**Search over biaxial strain in the (0001) plane for a target minimum optical phonon frequency in SrBiAsO6 (P312)**

At which biaxial strain in the (0001) plane does the minimum optical phonon frequency of SrBiAsO6 (P312) come to 112.97 cm⁻¹, within 0.50 cm⁻¹? Calculations with PET-OMAD-S in UPET are used to answer this. Runs are possible at -2.4, -1.2, 0, +1.2 and +2.4 % only, so the answer has to be one of these settings.

With the setting at +1.2 %, the first result is 111.98 cm⁻¹. The result lies below the target. To find out which way to move, the next run is made at -1.2 %, which gives 106.05 cm⁻¹.

Reversing direction, the next run is made at +2.4 % and gives 113.11 cm⁻¹. With this value inside the tolerance, the search stops after three runs. For exactly 112.97 cm⁻¹, interpolation between the runs gives about +2.25 %.